The goal is to find, among 10 crystals of space group Imm2 that contain nitrogen, a crystal whose formation energy is -0.214 eV/atom to within 0.050 eV/atom. The formation energy was computed with MACE-MPA-0 in MACE, candidate by candidate. Here is the volume per atom for each candidate, taken from earlier calculations:

| candidate | volume per atom (Å³) |
|---|---|
| Zr2VCN2 | 11.428 |
| ScAlGaN3 | 9.986 |
| Hf2Ti2NbN5 | 10.796 |
| ZrTiVN3 | 10.273 |
| Ga8As2PN5 | 15.473 |
| Ga3AsN2 | 14.986 |
| TiTaN2 | 10.344 |
| YSc2In2N5 | 12.770 |
| In3AsN2 | 19.491 |
| ZrNbCrN3 | 10.740 |

For crystals of space group Imm2 that contain nitrogen, earlier results suggest that those with a larger volume per atom mostly have a higher formation energy too. That helps narrow down which candidate to try.

The first candidate is ScAlGaN3, and its formation energy comes out at -1.017 eV/atom. That's below the target. Next is Ga8As2PN5, whose volume per atom is larger at 15.473 Å³, and it gives -0.158 eV/atom. The linear estimate from the last two results is a volume per atom of about 15.115 Å³. Ga3AsN2 comes closest among those left, with 14.986 Å³, and gives -0.209 eV/atom. It's within the tolerance, so this is the one. Total: three runs.